**Sc2Ge2O7 (C2/m): the minimum direct gap as a function of the biaxial strain in the (100) plane**

For Sc2Ge2O7 (C2/m), the minimum direct gap is to be brought to 4.361 eV, within 0.007 eV, by varying the biaxial strain in the (100) plane. Calculations with PBEsol in the unnamed plane-wave code supply the values. No setting other than -1.5, -0.75, 0, +0.75 and +1.5 % is available for a run.

A first calculation at +1.5 % yields 4.301 eV. A value too low at the extreme setting leaves settings on one side only. Of these, 0 % comes next. Its result is 4.409 eV.

A linear estimate from the last two results puts the target near +0.67 %. The closest setting available, +0.75 %, gives 4.364 eV. This is within the tolerance, and the search ends.